## Dependence of the density of Ti3Nb2VN6 (Amm2) on the biaxial strain in the (001) plane

This section determines the biaxial strain in the (001) plane that brings the density of Ti3Nb2VN6 (Amm2) to 6.45 g/cm³, to within 0.02 g/cm³, using r2SCAN as implemented in VASP 6.6.1. Calculations are available only at the settings -1.5, 0, +1.5 and +3 %.

The search begins at 0 %, where the result is 6.59 g/cm³. The value so far is too high. Since stretching a crystal usually lowers its density, the next run used +1.5 %, which gave 6.45 g/cm³. That result is within the tolerance, and the search is complete after two runs.